The search here runs through 14 films that contain antimony, looking for a work function of 4.03 eV within 0.03 eV. Each candidate is calculated in turn with PBE, using CP2K. Previous calculations supply the mean nearest-neighbour distance for all of the candidates, collected here.

| candidate | crystal structure | film | mean nearest-neighbour distance (Å) |
|---|---|---|---|
| Ge2Sb3(11-20) | – | 11 Å, Ge at the surface | 2.725 |
| Hf3Sb(0001) | P6_3/mmc | 5.2 Å | 3.004 |
| In2Ni2PdSb2(001) | – | 10 Å, Pd at the surface | 2.643 |
| Cu2Au2SnSb(001) | – | 13 Å, Sb at the surface | 2.734 |
| NiSb(10-10) | NiAs type | 13.8 Å | 2.582 |
| In5Bi3Sb2(100) | – | 12 Å, Sb at the surface | 3.064 |
| CoSbS(100) | Pmn2_1 | 7.3 Å | 2.259 |
| In2SbN(110) | – | 9 Å, N at the surface | 2.418 |
| Bi2Sb3As5(11-20) | – | 10 Å, Bi at the surface | 2.711 |
| SbAs(11-20) | – | 10 Å, Sb at the surface | 2.654 |
| Bi2Sb3(11-20) | – | 11 Å, Bi at the surface | 2.928 |
| In2Ni2CuSb2(001) | – | 10 Å, Cu at the surface | 2.612 |
| Ni2Sb3P(100) | – | 10 Å, P at the surface | 2.403 |
| LaSb(001) | rock salt | 19.4 Å | 3.244 |

Earlier results for films that contain antimony show that those with a larger mean nearest-neighbour distance mostly have a smaller work function, which helps guide the choice. Starting with In5Bi3Sb2(100), the calculation gives 4.16 eV. Too high, then. Next is LaSb(001), whose mean nearest-neighbour distance of 3.244 Å is larger, and it yields 4.03 eV. This crystal fits, and the search ends here.